The search covers 11 crystals of three elements and looks for an effective electron mass of 0.471 mₑ, allowing 0.020 mₑ. Candidates are calculated singly with PBE+D3, using CP2K. The following table gives the minimum direct gap of the candidates, taken from calculations made earlier.

| candidate | structure | minimum direct gap (eV) |
|---|---|---|
| Al3SbAs2 | I-4m2 | 1.1 |
| Cs3HI2 | P4/mmm | 3.0 |
| CsGeI3 | cubic perovskite | 0.4 |
| ZnPbTe2 | P3m1 | 1.3 |
| LiCuS | P6_3/mmc | 0.9 |
| Ca5Se4O | I4/mmm | 2.0 |
| Rb3HI2 | P4/mmm | 3.3 |
| ZnCdTe2 | R3m | 0.7 |
| GaInO3 | Cm | 1.1 |
| MgZn3S4 | Cm | 2.3 |
| Ga2TeSe | P3m1 | 0.4 |

The choice is guided by earlier results for crystals of three elements, where the effective electron mass is mostly larger when the minimum direct gap is larger. Starting the search, Al3SbAs2 is calculated first and gives 0.121 mₑ. Since the result lies below the target, a crystal with a larger minimum direct gap is taken next: Rb3HI2, at 3.3 eV, which gives 0.460 mₑ. This crystal satisfies the target within the tolerance, which ends the search after two runs.